## Strain along [100] under uniaxial stress required for a target band gap of ZrHf2TiO8 (Cmm2)

Target: a band gap of 4.18 eV for ZrHf2TiO8 (Cmm2), within 0.01 eV, set by strain along [100] under uniaxial stress. Runs use HSE06 in VASP 6.6.1. Geometries come from a prior relaxation with PBE. Calculations are available only at -3, -2, -1 and 0 %.

A first run at 0 % yields 4.11 eV. The first run used an extreme setting and gave a value that is too low, which leaves settings on one side only. The next is -2 %, giving 4.18 eV. This meets the target within the tolerance, and no further runs are needed.